The pressure at which the volume per atom of CoNiPt2Si4 (Pm) reaches 13.34 Å³ within 0.02 Å³ is sought. It is determined by MACE-MPA-0 calculations with MACE 0.3.16. The settings available for runs are limited to 0, 1.5, 3 and 6 GPa.

Starting at 0 GPa, the result is 13.55 Å³.

It is known that pressure lowers the volume per atom. With the current value too high, 3 GPa was therefore chosen next, and 13.34 Å³ was obtained.

With this, 13.34 Å³ is matched within the tolerance after two runs, and the search is closed.